The question is at which pressure the mean nearest-neighbour distance of ZrHfTi2Si4 (Pmmm) reaches 2.6130 Å, within 0.0030 Å. I answered it with PET-OMat-S calculations in UPET. The choice is limited to 0, 5, 10 and 20 GPa, so any answer has to be one of those.

At 0 GPa the result is 2.6293 Å.

The value so far is too high. Since pressure usually brings the atoms closer together, the next setting to try is 5 GPa, and that gives 2.6127 Å.

That is within the tolerance, so the search stops here.